Goal: a minimum direct gap of 3.396 eV for CsNbWO6 (Imma), within 0.010 eV, by tuning the biaxial strain in the (100) plane. Calculations: r2SCAN in the unnamed plane-wave code. My runs have to be done at one of 0, +1.5, +3 and +4.5 %.

Starting at +3 %, I get 3.241 eV. That falls short of the target. I needed a second point to see the direction and took +4.5 %: 3.161 eV. The last two runs, joined by a straight line, point to about +0.1 %. The closest I can take is 0 %, which gives 3.390 eV. That matches 3.396 eV within tolerance. Done.